Solution: the biaxial strain in the (001) plane needed for a given density of KNbO3 (cubic perovskite)

At which biaxial strain in the (001) plane does the density of KNbO3 (cubic perovskite) reach 4.38 g/cm³, within 0.01 g/cm³? Calculations with PBE in Quantum ESPRESSO answer this. Keep in mind that the crystal can be computed at 0, +1, +2 and +3 % only.

The first run, at +2 %, gives 4.44 g/cm³.
The value so far is too high. Since stretching a crystal usually lowers its density, the next setting to try is +3 %, which gives 4.37 g/cm³.
No more runs are needed, since this result is within the tolerance of the target.
An interpolation between the runs places exactly 4.38 g/cm³ at about +2.86 %.